We look for the strain along [11-20] under uniaxial stress that brings the minimum direct gap of HfSiC2 (P6_3mc) to 1.51 eV within 0.02 eV, calculating with r2SCAN in VASP 6.6.1. Before these calculations, the crystal structures had been relaxed with PBEsol. Calculations are available only at the following settings: -3, -1.5, 0, +1.5 and +3 %.

The first run, at 0 %, gives 1.38 eV. The result falls short of the target. With only one run the direction is unclear, so +3 % is tried as a second point and gives 1.58 eV.

A straight line through the last two runs reaches the target at about +1.9 %. The nearest available setting is +1.5 %, which gives 1.50 eV. That is within the tolerance, and no further run is needed.